# Finding the strain along [100] under uniaxial stress that gives BeO (P4_2/mnm) a desired band gap

The question addressed here is at which strain along [100] under uniaxial stress the band gap of BeO (P4_2/mnm) reaches 9.391 eV, within 0.010 eV, and it is answered by TASK calculations in VASP 6.6.1. Before these calculations were carried out, the crystal structures had been relaxed with a different method, r2SCAN. Calculations are available only at 0, +1.5, +3 and +4.5 %, so the answer can be given only in terms of these settings.

A first calculation at 0 % gives a value of 9.601 eV. The opening run used a setting at the limit of the range, and its value turned out to be too high. This left only one side of the range open, so the search moved on to +1.5 %, where the value was 9.542 eV.

A linear estimate based on the last two runs puts the target near +5.3 %. Since the closest setting available is +4.5 %, the run is made there, with a result of 9.387 eV. Since this agrees with the target of 9.391 eV within the tolerance, no further runs are needed.